**Width of the top valence band of BiVO4 (I4_1/a) as a function of pressure**

The aim here is to find the pressure at which BiVO4 (I4_1/a) has a width of the top valence band of 0.90 eV, within 0.02 eV. The width of the top valence band was calculated with PBE in the unnamed code. Runs could be performed only at -2, -1, 0, 4.2 and 9 GPa.

Starting at 0 GPa, we obtain 0.65 eV. Because the value is too low and one run gives no direction, we made a second run at 9 GPa. This yields 0.90 eV. With this, the target of 0.90 eV is met within the tolerance, and the search is finished after two runs.